**Screening crystals of space group R3m for a target effective hole mass**

One of 9 crystals of space group R3m is wanted whose effective hole mass is 0.37 mₑ within 0.02 mₑ. The effective hole mass comes from PBE runs in Quantum ESPRESSO, one crystal per run. Earlier calculations give the following minimum direct gaps for the candidates.

| candidate | minimum direct gap (eV) |
|---|---|
| Mg5Te4S | 1.8 |
| ZnSn3Te3Se | 0.7 |
| Ga5As2P3 | 0.8 |
| TiSi4C5 | 1.4 |
| Zn3Cd5SeS7 | 1.0 |
| TiSiC2 | 1.4 |
| Al3In2As3P2 | 0.7 |
| Al2GaIn4P7 | 0.7 |
| ZnPb3Te3Se | 1.1 |

The minimum direct gap serves as a guide here, since earlier results for crystals of space group R3m show that a larger minimum direct gap mostly comes with a larger effective hole mass.

1. Starting with ZnSn3Te3Se, the effective hole mass comes out at 0.31 mₑ.
2. Below the target. Next is Ga5As2P3, whose minimum direct gap is larger at 0.8 eV, with a result of 0.15 mₑ.
3. With Ga5As2P3 the result moved the wrong way, which shows that the minimum direct gap does not account for everything. Since that is too low, Zn3Cd5SeS7, with a larger minimum direct gap of 1.0 eV, is next. Result: 0.36 mₑ.

This is the crystal that was looked for. Total: three runs.